# CdZnS2 (P3m1): setting the mean nearest-neighbour distance by varying the strain along [0001] under uniaxial stress

A mean nearest-neighbour distance of 2.384 Å, within 0.001 Å, is targeted for CdZnS2 (P3m1) by varying the strain along [0001] under uniaxial stress. All runs were made in VASP with PBEsol. The available settings are limited to -1, 0, +1 and +2 %.

Starting at +1 %, the result is 2.378 Å.

The value so far is too low. Since stretching a crystal usually moves its atoms apart, the next run uses +2 %, which gives 2.383 Å. This falls within the tolerance, so the search is complete after two runs.